In this part we want to find the pressure at which the density of B6AsN5 (Cm) reaches 4.19 g/cm³, within 0.01 g/cm³. To answer this we ran calculations with GFN1-xTB in tblite. Our choice was restricted to the settings we could actually run, which were 0, 4, 8 and 12 GPa.

At 0 GPa, the result is 4.06 g/cm³. So far the value is too low. We know that pressure raises the density, so the next step was 4 GPa, which gave 4.11 g/cm³. A straight line through the last two runs reaches the target at about 10.4 GPa. The nearest setting we can use is 12 GPa, and it gives 4.21 g/cm³. Since the results at 4 GPa and 12 GPa are on either side of the target, the next run is at 8 GPa, in between. It gives 4.16 g/cm³. The target of 4.19 g/cm³ lies between the results for 8 GPa and 12 GPa, which are neighbouring settings, but neither result is within the tolerance. The closest one is 12 GPa with 4.21 g/cm³. A straight line between the two results would reach the target at about 10.4 GPa.

Here are all of the runs from this section, listed in the order they were carried out.

```json
[
  {"pressure (GPa)": 0, "density (g/cm³)": 4.06},
  {"pressure (GPa)": 4, "density (g/cm³)": 4.11},
  {"pressure (GPa)": 12, "density (g/cm³)": 4.21},
  {"pressure (GPa)": 8, "density (g/cm³)": 4.16}
]
```